**Matching a wanted minimum direct gap within crystals that contain aluminium**

The task is to find, among 15 crystals that contain aluminium, one with a minimum direct gap of 1.5 eV (within 0.2 eV). Candidates are calculated one by one using mBJ in VASP. The crystal structures were relaxed beforehand with r2SCAN. For guidance, here is the known mean atomic mass of each candidate.

```
candidate	structure	mean atomic mass (u)
AlGaO3	R3m	29
Lu2ScAlO6	I4/m	52
Al2AsP	P3m1	40
CaAlSbO	P6_3mc	51
Al2In4AsPN4	Cm	56
InAlN2	I-42d	42
LuAlGa2O6	Cm	44
HfAl2PbO6	I-42m	54
Al8In2Sb5P5	Cm	60
AlIn4SbAs4	Cm	91
La2Y2Al2O9	P3m1	44
Al4As3P	I-42m	45
Al3InSe6	Cm	67
AlGa4InN6	P3m1	42
La2ScAlSe6	P4/mmm	82
```

For crystals that contain aluminium, the mean atomic mass and the minimum direct gap have mostly moved in opposite directions in earlier results. So we pick candidates with that in mind. For Al4As3P, the first candidate, the calculation gives 2.2 eV. That is too high, so next is a crystal with a higher mean atomic mass. This is Lu2ScAlO6, at 52 u, and it gives 5.6 eV. The result for Lu2ScAlO6 moved away from the target, against the rule of thumb. So the mean atomic mass is not all that counts. Since the result is too high, we turn to AlIn4SbAs4, which has a higher mean atomic mass (91 u). It gives 0.8 eV. The linear estimate is a mean atomic mass of about 85 u. La2ScAlSe6, whose mean atomic mass is 82 u, comes nearest and gives 0.8 eV. Since the result is too low, we turn to Al3InSe6, which has a lower mean atomic mass (67 u). It gives 1.5 eV. That matches 1.5 eV within the tolerance, so this is our crystal.